# Finding the pressure at which SrBi2O6 (P-31m) reaches a target density

Task: find the pressure that gave SrBi2O6 (P-31m) a density of 7.442 g/cm³, to within 0.050 g/cm³. The calculations were done with r2SCAN in the unnamed plane-wave code. Runs could be carried out only at 0, 3, 6, 9 and 12 GPa, so the search was restricted to these settings.

A first run was made at 0 GPa. It gave 6.925 g/cm³. The result so far was too low. Since pressure raises the density, the next run used 3 GPa, which gave 7.191 g/cm³.

A straight line through the last two runs reached the target at about 5.8 GPa. The nearest available setting was 6 GPa, which gave 7.428 g/cm³. With the result inside the tolerance around the target of 7.442 g/cm³, the search finished after three runs.